The question is at which pressure the mean nearest-neighbour distance of ZnGeN2 (P-6m2) reaches 1.868 Å, within 0.001 Å. It is answered by PBE+D3(BJ) calculations in VASP. Only the settings 0, 1.5, 3 and 6 GPa can be used for the runs.

A starting run at 0 GPa yields 1.879 Å.

It is known that pressure usually brings the atoms closer together. With the current value too high, the search was therefore moved to 3 GPa, which gave 1.868 Å.

The result lies close enough to the target, and no further runs are needed. In total, two runs were made.